Finding the thickness of a film with (11-20) faces at which TiS (WC type) reaches a target density of states near the Fermi level

The question for TiS (WC type) is this: at which thickness of a film with (11-20) faces does its density of states near the Fermi level come to 0.860 states/eV per atom, within 0.006 states/eV per atom? Calculations with LDA in VASP will tell us. Here the choice is limited: a run can be performed at 6.4, 8, 9.6 and 11.2 Å, and at no other setting.

Our first run is made at 8 Å and returns 0.955 states/eV per atom. We are above the target and need a second point to see which way to go. At 9.6 Å the calculation gives 0.953 states/eV per atom. That step moved the right way yet fell short, so the next run is at 11.2 Å, further along, and it yields 0.862 states/eV per atom. The result therefore lies close enough to the target of 0.860 states/eV per atom, and we stop after three runs.